**Crystals of space group Immm screened for a given volume per atom**

The aim was to find which of 15 crystals of space group Immm had a volume per atom of 22.35 Å³, within 0.60 Å³. The volume per atom was calculated for one candidate at a time with PET-OMAD-S in UPET. The candidates, with their mean atomic mass as already known:

```
candidate   mean atomic mass (u)
NbAl2C3                       30
Li5BrCl4                      26
W3SiO8                        59
Sc4AlN5                       28
NbMo3SiC3                     56
Ba3LaAs2                     117
ScTi2N3                       30
AgAu2                        167
Hf3SnO8                       65
AlW3                         145
La3Si2N3O4                    48
Sn3SbAs2                     105
Al3Ga2                        44
GaBSbAs                       69
Zr2TaC3                       67
```

Among crystals of space group Immm, earlier results had shown that the volume per atom was mostly larger where the mean atomic mass was higher. The candidates were picked with this in mind.

The calculation for La3Si2N3O4, taken first, gave 11.92 Å³.

This was too low, so a crystal with a higher mean atomic mass came next: Ba3LaAs2, whose mean atomic mass was 117 u. It gave 34.08 Å³.

From the last two results, a linear estimate placed the target near a mean atomic mass of 80 u. The candidate closest to this, GaBSbAs with 69 u, gave 18.05 Å³.

Being too low, the result pointed to a higher mean atomic mass. Sn3SbAs2 (105 u) was calculated next and gave 24.91 Å³.

No untried candidate was found with a mean atomic mass between 69 u and 105 u, the range in which the results and the search rule placed the wanted crystal. The nearest value recorded was 24.91 Å³, for Sn3SbAs2. The search was closed at that point.